## Setting the mean nearest-neighbour distance of MgGeN2 (P3m1) by variation of biaxial strain in the (0001) plane

Target for this series: a mean nearest-neighbour distance of 1.902 Å for MgGeN2 (P3m1), within 0.001 Å, by adjusting the biaxial strain in the (0001) plane. Calculations are done with SevenNet-l3i5 in SevenNet. No settings other than -0.75, 0, +0.75 and +1.5 % could be computed in this series.

At 0 %, the result was 1.891 Å. Given that stretching a crystal usually moves its atoms apart, a value that is too low indicates on which side the next setting should lie. Accordingly, +1.5 % was chosen and gave 1.902 Å. The target is thus met within the tolerance, and the search concludes.